### Which of the crystals that contain selenium has the desired Debye temperature

The aim of this search is to find which of 12 crystals that contain selenium has a Debye temperature of 208.48 K, within 6.00 K. The Debye temperature is calculated with PET-OMat-S in UPET for one candidate at a time.

The following table gives the mean atomic mass of each candidate, which is known beforehand.

| candidate | mean atomic mass (u) |
|---|---|
| ZnBe3SeS3 (R3m) | 33.4 |
| Cd5HgSeS5 (P31m) | 83.5 |
| ZnSe (rock salt) | 72.2 |
| Mg5ZnSe5S (Pm) | 51.2 |
| V4SeS7 (R3m) | 42.3 |
| AlInAg2Se4 (Pm) | 84.2 |
| Li6Sb2SeS5 (P1) | 37.5 |
| AlTlSeS (P4/mmm) | 85.6 |
| Ir3Te5Se (Cm) | 143.7 |
| In4CdP4Se (R3m) | 77.5 |
| InAgSe2 (P3m1) | 95.2 |
| Mg2BeCd2HgSe6 (Pm) | 79.7 |

Earlier results for crystals that contain selenium indicate that a higher mean atomic mass mostly goes together with a lower Debye temperature. The choice of candidates was based on this.

The search begins with V4SeS7, for which the calculation gives 317.43 K.

The value exceeds the target, and the search therefore moves to a higher mean atomic mass. For In4CdP4Se, with a mean atomic mass of 77.5 u, the result is 265.26 K.

With the result too high, AlTlSeS is chosen next for its higher mean atomic mass of 85.6 u. It gives 186.35 K.

A straight line through the last two results puts the target at a mean atomic mass of about 83.3 u. Of the remaining candidates, Cd5HgSeS5 comes nearest, with 83.5 u, and it gives 199.60 K.

With the result too low, Mg2BeCd2HgSe6 is chosen next for its lower mean atomic mass of 79.7 u. It gives 206.83 K.

This value meets the target within the tolerance, so this crystal is the one being looked for.